# Screening crystals of space group P3m1 that contain sulfur for minimum direct gap

The aim is a crystal among 13 crystals of space group P3m1 that contain sulfur whose minimum direct gap is 1.435 eV, within 0.050 eV. The minimum direct gap is obtained with WC in GPAW for one candidate after another.

For each candidate, the formation energy is known from earlier calculations:

| candidate | formation energy (eV/atom) |
|---|---|
| AlAgS2 | −0.7416 |
| Be3CdS4 | −0.9022 |
| Mg3HgSe2S2 | −1.0309 |
| MgZnCdS3 | −0.9449 |
| CdZnS2 | −0.7010 |
| AgGaS2 | −0.4224 |
| Zn3CdS4 | −0.7587 |
| Zn3HgSe2S2 | −0.5832 |
| Mg3CdS4 | −1.2398 |
| LiAlS2 | −1.1478 |
| MgCdSeS | −0.9488 |
| Pb3TeSeS | −0.4728 |
| ScAgS2 | −1.2606 |

Among crystals of space group P3m1 that contain sulfur, a higher formation energy has mostly gone with a smaller minimum direct gap in earlier results. The search uses this to pick the next candidate. A first calculation for MgZnCdS3 yields 1.603 eV. This is too high, so a crystal with a higher formation energy is next: Be3CdS4, at −0.9022 eV/atom. It gives 1.966 eV. Against expectation, Be3CdS4 gives a value further from the target. The formation energy is not the whole story, and further candidates follow. With the value too high, the next candidate is Zn3HgSe2S2, with a higher formation energy (−0.5832 eV/atom). It yields 0.685 eV. A straight line through the last two points suggests a formation energy of about −0.7700 eV/atom, so Zn3CdS4, with −0.7587 eV/atom, is next. It gives 1.479 eV. This crystal satisfies the target, and no further candidates are needed.